We look for a crystal with an ionisation energy of 3.4 eV, allowing 0.1 eV, among 11 films with (11-20) faces that contain arsenic. One candidate at a time is calculated with r2SCAN in VASP 6.6.1.

The table below lists the mean nearest-neighbour distance of each candidate, taken from earlier calculations.

```
candidate            crystal structure   film  mean nearest-neighbour distance (Å)
MgBe2As2(11-20)                  P-3m1  7.5 Å                               2.3198
BaAgAs(11-20)                 P6_3/mmc  9.0 Å                               2.8009
AlGaAsP(11-20)                    P3m1  5.9 Å                               2.3638
Ga2In3Sb2As3(11-20)                R3m  8.6 Å                               2.5795
AlGaAsN(11-20)                     R3m  3.6 Å                               1.9636
Al2InAs3(11-20)                   P3m1  6.2 Å                               2.4675
LuZnCuAs2(11-20)                  P3m1  8.1 Å                               2.4980
Al2AsP(11-20)                      R3m  3.9 Å                               2.3151
AlGa2Sb2As(11-20)                 P3m1  6.4 Å                               2.5508
PdAs2O6(11-20)                   P-31m  7.4 Å                               1.8162
Al4SbAs2P(11-20)                  P3m1  6.1 Å                               2.4200
```

For films with (11-20) faces that contain arsenic, previous results suggest a simple guide: where the mean nearest-neighbour distance is larger, the ionisation energy is mostly lower. The candidates are picked with this in mind. The search starts with AlGaAsP(11-20), which gives 5.7 eV. That is too high, so the next candidate has a larger mean nearest-neighbour distance: BaAgAs(11-20), with 2.8009 Å. It gives 3.4 eV. That is within the tolerance of the target, and this crystal is the one we wanted.